For GaCuO2 (R-3m), I searched for the pressure that gives an electronic permittivity of 5.578 within 0.005, using r2SCAN in the unnamed code. The setting can only take the values 0, 2.5, 5, 7.5 and 10 GPa.

A first run at 2.5 GPa yields 5.497. Too low. With a single point the direction is unknown, so a second run at 5 GPa: 5.523. Fitting a line through the last two results puts the target near 10.3 GPa. I ran the nearest setting, 10 GPa: 5.579. The target was 5.578, and this result is within the tolerance, which ends the search.